So we have 12 crystals of three elements to pick from. Target effective hole mass: 0.223 mₑ, tolerance 0.050 mₑ. Calculations are GLLB-SC in GPAW, one crystal at a time. The structures weren't relaxed with the same method. That was done beforehand with PBE. Each candidate has a known band gap from earlier calculations. They are listed below.

```
candidate  structure  band gap (eV)
KYS2            R-3m          4.571
HgPbS2           R3m          1.386
Sr3SiSe         P3m1          1.752
AlGa4As5          Cm          0.967
Ga8As3P5          Pm          1.571
Zn7HgS8         P3m1          2.784
Mg3Cd5Te8       Amm2          2.157
AgAuF4        I4/mcm          2.390
Ga3InN4           Pc          1.887
HfTi3O8           Cm          4.021
InPS4            I-4          4.043
GePSe3        P2_1/c          2.578
```

Earlier results for crystals of three elements show a pattern. Those with a larger band gap mostly have a larger effective hole mass. We use that to pick the next candidate.

For HfTi3O8, the effective hole mass is 1.556 mₑ. That's our starting point. Too high. So next we want a smaller band gap. That's Ga8As3P5, at 1.571 eV. It gives 0.208 mₑ. That is within the tolerance of the target. So we have found it, after two runs.